**Which of the crystals of space group Fm-3m has the required effective electron mass?**

Worked exercise: from a list of 11 crystals of space group Fm-3m, identify one with an effective electron mass of 0.911 mₑ, give or take 0.020 mₑ. The calculations use PBE in CP2K and are done one by one.

We begin with the minimum direct gap of each candidate, known from previous calculations and set out below.

```json
[
  {"candidate": "BaSrZr2O6", "minimum direct gap (eV)": 3.169},
  {"candidate": "AsF3", "minimum direct gap (eV)": 2.504},
  {"candidate": "Sr2ZrTiO6", "minimum direct gap (eV)": 2.340},
  {"candidate": "ZrTiPb2O6", "minimum direct gap (eV)": 2.433},
  {"candidate": "Rb2PtI6", "minimum direct gap (eV)": 0.479},
  {"candidate": "SbF3", "minimum direct gap (eV)": 3.258},
  {"candidate": "RbKCd2F6", "minimum direct gap (eV)": 3.066},
  {"candidate": "YF3", "minimum direct gap (eV)": 6.079},
  {"candidate": "TaTlPb2O6", "minimum direct gap (eV)": 2.067},
  {"candidate": "BiF3", "minimum direct gap (eV)": 3.822},
  {"candidate": "K2PtI6", "minimum direct gap (eV)": 0.387}
]
```

Earlier results for crystals of space group Fm-3m show that those with a larger minimum direct gap mostly have a larger effective electron mass. We use this to guide the choice.

We begin with Sr2ZrTiO6, and its effective electron mass is found to be 0.599 mₑ. The result is below the target. The next candidate should have a larger minimum direct gap, and YF3, at 6.079 eV, gives 0.904 mₑ. With this result we have found the crystal sought, and the search ends.